The task: find one of 14 crystals of space group R3 whose minimum direct gap is 5.837 eV, within 0.200 eV. We calculate candidates one by one with HSE06@PBE in GPAW 26.7.0. All structures are first relaxed with r2SCAN. Only then do we compute the values.

The table gives the known mean atomic mass of each candidate.

| candidate | mean atomic mass (u) |
|---|---|
| Ru4Si3Ge | 70.1 |
| Si5Ge2PbC4 | 45.1 |
| AlGa5N6 | 38.3 |
| La2LuAlO6 | 57.6 |
| CsKSnH6O6 | 26.2 |
| Zn2Ge2N3Cl3 | 42.4 |
| Li2TaNbO6 | 38.4 |
| LuAlGa2Se6 | 81.5 |
| Ag6AsPS6 | 67.5 |
| HfZn2SnO6 | 52.4 |
| CsKGeH6O6 | 23.1 |
| Li7NbO6 | 17.0 |
| AlIn3O6 | 46.7 |
| LaYAl2O6 | 37.8 |

For crystals of space group R3, earlier results link the two properties: when the mean atomic mass is higher, the minimum direct gap is mostly smaller. We choose candidates with this in mind.

Candidate one is AlGa5N6. The calculation gives 3.563 eV.

We need a higher value, so we move to a lower mean atomic mass. Li7NbO6 has 17.0 u and gives 6.073 eV.

A straight line through the two latest results points to a mean atomic mass near 19.0 u. The remaining candidate closest to this is CsKGeH6O6 (23.1 u). The calculation yields 5.868 eV.

CsKGeH6O6 meets the target with 5.868 eV. The search takes three runs.